Using PET-OMAD-S+D3(BJ) in UPET 0.3.1, we look for the pressure at which ScTaO4 (P-4m2) reaches a volume per atom of 9.949 Å³, allowing 0.020 Å³ either way. Only a fixed set of settings is available for runs, namely 0, 2.5, 5, 7.5 and 10 GPa.

Our first run is at 0 GPa, with a result of 10.173 Å³. Given that pressure lowers the volume per atom, and with the last value too high, the search moves on to 5 GPa. That run gives 9.939 Å³. That lands within the tolerance, so we are done after two runs. If we interpolate between the runs, the value would be exactly 9.949 Å³ at about 4.79 GPa.